We sought the biaxial strain in the (001) plane at which the onset of strong absorption of MgSe (zinc blende) reaches 4.58 eV, within 0.01 eV, using r2SCAN calculations in VASP 6.6.1. Only the settings -3, -1.5, 0, +1.5 and +3 % are accessible in the present set of runs.

The first run, at 0 %, gives 4.53 eV. The value falls short of the target, and with a single run the direction is unknown. At -1.5 %, a second calculation gives 4.57 eV. Since this result is within the tolerance, no further runs were needed. In total, the search took two runs.